Among 10 crystals that contain chlorine, one with a band gap of 5.3 eV, within 0.2 eV, is sought. Each candidate gets a separate r2SCAN+D4 calculation in VASP. The geometries used here were relaxed with PBEsol in an earlier step.

The mean atomic mass is already known for every candidate:

| candidate | structure | mean atomic mass (u) |
|---|---|---|
| K5BrCl4 | R-3m | 42 |
| RbClO4 | P4_2/nmc | 31 |
| Ba2IClF2 | P4mm | 79 |
| CuCl | wurtzite | 49 |
| La3In4Cl | I4/mcm | 114 |
| CsHClF | Ima2 | 47 |
| Bi2I2NCl | P-4m2 | 120 |
| Ba4ICl3F4 | I4mm | 72 |
| La2I2NCl | P-4m2 | 97 |
| CsAuCl3 | I4/mmm | 87 |

The choice draws on earlier results for crystals that contain chlorine: there, a higher mean atomic mass usually comes with a smaller band gap. The search starts with La2I2NCl, which gives 1.4 eV. The value falls short of the target, which points to a lower mean atomic mass. CuCl, with 49 u, gives 1.1 eV. The value of CuCl went the wrong way, so the mean atomic mass does not settle the result on its own. The search continues. Since the result lies below the target, RbClO4 comes next, with a lower mean atomic mass of 31 u. Its value is 6.3 eV. The last two results, joined by a straight line, place the target at a mean atomic mass of about 34 u. K5BrCl4, at 42 u, is nearest and gives 5.3 eV. This crystal is the one sought, and the search ends.